# Screening crystals that contain titanium for a chosen value of the formation energy

Using WC in SIESTA, we calculate the formation energy of 11 crystals that contain titanium one at a time until one comes to -2.678 eV/atom, within 0.100 eV/atom.

For reference, the table below lists the mean nearest-neighbour distance of every candidate, taken from earlier calculations.

\begin{tabular}{lrr}
\hline
candidate & structure & mean nearest-neighbour distance (Å) \\
\hline
ZrHfTi4N6 & Cm & 2.1068 \\
HfTiCN & Pm & 2.1611 \\
TiZn3 & Cu3Au type & 2.7153 \\
TiAlNiCu & P4mm & 2.5200 \\
HfTi3Si2Ge2 & Pmm2 & 2.6279 \\
TiWO5 & Pmm2 & 1.8366 \\
Sr2TiVO6 & P4/mmm & 2.0795 \\
Ti2SiGeO8 & Immm & 1.8549 \\
Ti2CdPb & Pmmm & 2.9331 \\
HfTiMoSi6 & P2 & 2.5551 \\
TiNbN2 & Imma & 2.1366 \\
\hline
\end{tabular}

We choose with a rule drawn from earlier results for crystals that contain titanium: a larger mean nearest-neighbour distance mostly means a higher formation energy.

1. The first candidate is HfTi3Si2Ge2, with a formation energy of -0.528 eV/atom.
2. The result lies above the target. We therefore move to Ti2SiGeO8, with a smaller mean nearest-neighbour distance of 1.8549 Å, and obtain -2.685 eV/atom.

The search is therefore over: this crystal meets the requirement.